## Search over share of Br replaced by I for a target band gap in CsBr (CsCl type)

This section describes a search for the share of Br replaced by I that brings the band gap of CsBr (CsCl type) to 4.90 eV, within a tolerance of 0.03 eV. All runs used MS2 in GPAW. Runs could be performed only at 0, 25, 50, 75 and 100 %.

A first run at 100 % gives 4.58 eV. Because the first run was made at an extreme setting and its value came out too low, the search can move in one direction only. With 50 %, the result is 4.66 eV. The last step helped but was not large enough. A run further on, at 0 %, gives 5.21 eV. The linear estimate based on the last two runs is about 28 %. At 25 %, the nearest setting available, the result is 4.90 eV. This is within the tolerance, so the search is complete.